Objective: a substitution energy of 0.415 eV ± 0.100 eV among 9 phosphorus-doped crystals. Method: PBE in VASP, one candidate per run.

The change in volume per atom of each candidate is known from earlier calculations and is listed below.

```
candidate    crystal structure                                                              defect  change in volume (%)
MgGe2O5                     Pc                                           P-doped, cell of 32 atoms                  1.69
Ti2Pt2SiGe               P-4m2                                           P-doped, cell of 24 atoms                 -0.68
CaNi2As2                I4/mmm                                           P-doped, cell of 25 atoms                 -1.35
Ta4C3                      R3m                                           P-doped, cell of 28 atoms                  2.89
Zr2CS                 P6_3/mmc                                           P-doped, cell of 32 atoms                  2.55
Al2Ga2BiAs3                 Pm                                           P-doped, cell of 32 atoms                 -0.80
CrSi2                   P6_422                                           P-doped, cell of 27 atoms                  0.04
CsLaS2                    R-3m                                           P-doped, cell of 28 atoms                  0.64
PbS                     I4/mmm  P-doped, −0.5% biaxial strain in the (001) plane, cell of 32 atoms                 -0.31
```

In earlier results for phosphorus-doped crystals, changes in volume per atom and substitution energies mostly moved in the same direction: a larger change in volume per atom, a higher substitution energy. This trend guides the selection here.

Run 1: P-doped CaNi2As2, -0.504 eV.

The result is too low. P-doped Ti2Pt2SiGe, with a larger change in volume per atom (-0.68 %), follows and gives 0.671 eV.

The last two results, joined by a straight line, point to a change in volume per atom of roughly -0.83 %. Next: P-doped Al2Ga2BiAs3 (-0.80 %), result -0.034 eV.

Search closed without a match. From the results so far and the rule guiding the search, the wanted crystal should have a change in volume per atom between -0.80 % and -0.68 %, yet none of the untried candidates falls in that range. The closest result was that of P-doped Ti2Pt2SiGe, at 0.671 eV.